We look for the strain along [001] under uniaxial stress that gives La2NiO4 (I4/mmm) a mean nearest-neighbour distance of 2.176 Å, within 0.002 Å. Each run is an r2SCAN calculation in VASP 6.6.1. Runs were possible at a fixed set of settings only. These were 0, +1.5, +3 and +4.5 %.

The first run is at 0 %. It gives 2.130 Å. The search tries +3 % next and gets 2.160 Å. The reason for this choice is simple. The value was too low, and stretching a crystal usually moves its atoms apart. A linear estimate from the last two results points to about +4.6 %. We run the closest setting, +4.5 %, and get 2.176 Å. That meets the target of 2.176 Å, so the search is over.